To find the share of N replaced by C at which ZrHf4N5 (Immm) has a lattice parameter c of 16.0692 Å (within 0.0100 Å), I ran a series of rev-vdW-DF2 calculations with CP2K. Keep in mind that the available settings are limited to 0, 20, 80 and 100 %.

The search begins at 20 %, which gives 16.1016 Å. The value is above the target. With only one run there is no way to know which direction helps, so a second calculation at 100 % follows and yields 16.4270 Å. The direction was wrong, so the search turns around to 0 %, where the result is 16.0334 Å. Since 0 % and 20 % are neighbours and their results fall on either side of 16.0692 Å, there is no setting left between them to try. Neither is within the tolerance, so the best we can report is 20 % with 16.1016 Å, along with a linear estimate of about 10 % for where the target would be reached.